Finding a wanted work function among films that contain sulfur

This search asks which of 11 films that contain sulfur has a work function of 3.2 eV to within 0.1 eV. Candidates are calculated one by one with PBEsol, using VASP.

Earlier calculations give the mean nearest-neighbour distance for every candidate, as listed here.

| candidate | crystal structure | film | mean nearest-neighbour distance (Å) |
|---|---|---|---|
| CsRbPt3S4(110) | Fmm2 | 11.0 Å | 2.5374 |
| V2Te2S(11-20) | P-6m2 | 5.6 Å | 2.3755 |
| Bi3Se2S(11-20) | P-3m1 | 6.8 Å | 2.8386 |
| Mn3Fe2S5(001) | – | 12 Å, Fe at the surface | 2.3601 |
| Ta4SeS(110) | P4mm | 9.4 Å | 2.5690 |
| LaS(001) | rock salt | 14.5 Å | 2.8510 |
| PdSeS(001) | P2_1/c | 8.4 Å | 2.2671 |
| LuS(110) | rock salt | 7.5 Å | 2.6102 |
| TiS(10-10) | NiAs type | 8.3 Å | 2.3772 |
| GdYS2(001) | – | 11 Å, Gd at the surface | 2.6961 |
| CsCoCuS2(100) | I-4m2 | 7.7 Å | 2.4504 |

In earlier results for films that contain sulfur, a larger mean nearest-neighbour distance usually came with a smaller work function. The search makes use of this.

The search begins with Ta4SeS(110). Its calculated work function is 4.1 eV. The result is above the target. Next is GdYS2(001), with a larger mean nearest-neighbour distance of 2.6961 Å, which gives 2.3 eV. A linear estimate from the last two results places the target near a mean nearest-neighbour distance of 2.6325 Å. The closest remaining candidate is LuS(110), with 2.6102 Å. It gives 3.2 eV. The search ends here, since this crystal is the one sought.